This memo covers a search through 13 crystals that contain aluminium for a refractive index of 2.272, with a tolerance of 0.040. I run PBEsol calculations in the unnamed plane-wave code on one candidate at a time.

The candidates and their band gaps, taken from earlier calculations, are listed below.

\begin{tabular}{lrr}
\hline
candidate & structure & band gap (eV) \\
\hline
Al2Ga2SnO8 & C2/m & 2.89 \\
AlInO3 & P6\_3/mmc & 2.29 \\
MgZnAlCuTe4 & I-4 & 1.33 \\
ScAlN2 & R3m & 2.95 \\
ZnAlAsSe & R3m & 1.34 \\
ScAlSb2O6 & R3m & 3.10 \\
AlInP2 & Pmc2\_1 & 1.41 \\
ZnAlNO & Pmc2\_1 & 1.92 \\
LaLu3Al4O12 & Im-3m & 3.13 \\
AlAgO2 & P3m1 & 1.26 \\
Al2Ga3InP6 & C2 & 1.46 \\
YAlO3 & R-3c & 5.05 \\
LiAl2AgS4 & I-4 & 2.68 \\
\hline
\end{tabular}

Earlier results for crystals that contain aluminium show that those with a larger band gap mostly have a lower refractive index. This relation guides the choice among the candidates.

Starting with ScAlN2, I obtain a refractive index of 2.451. The value lies above the target, which points to a larger band gap. The next candidate is LaLu3Al4O12, with 3.13 eV, and it yields 2.180. The value lies below the target, which points to a smaller band gap. The next candidate is ScAlSb2O6, with 3.10 eV, and it yields 2.260. That settles it: ScAlSb2O6 gives 2.260, which meets the target. Total: three runs.